**Density of Sr2FeI6 (Fm-3m) as a function of pressure**

Problem: at which pressure does the density of Sr2FeI6 (Fm-3m) reach 6.551 g/cm³, within 0.040 g/cm³? Calculations with LDA in VASP answer this. The set of settings for which results can be obtained is limited to 0, 2, 4 and 6 GPa.

A first calculation at 0 GPa returns 5.803 g/cm³. The last result is too low, and pressure raises the density. Accordingly, 4 GPa is tried next. It yields 6.354 g/cm³.

Fitting a straight line to the last two runs gives roughly 5.4 GPa. The closest setting is 6 GPa, where the value is 6.575 g/cm³. The tolerance is met, so no further run is needed.